# Setting the density of AlGaIn2O6 (R3) by adjusting the biaxial strain in the (10-10) plane

I search for the biaxial strain in the (10-10) plane at which the density of AlGaIn2O6 (R3) comes to 6.014 g/cm³, accepting a deviation of 0.020 g/cm³. Each run is a SevenNet-0+D3(BJ) calculation in SevenNet 0.13.0. For the calculations, I am limited to 0, +1.5, +3 and +4.5 %.

My first calculation is at 0 %, and the result is 6.340 g/cm³. The result is too high. I know that stretching a crystal usually lowers its density, so the next setting is +3 %. It gives 6.133 g/cm³. From the last two points, a straight line gives roughly +4.7 %. The closest setting I can use is +4.5 %, and it gives 6.027 g/cm³. This satisfies the tolerance, so no further run is needed.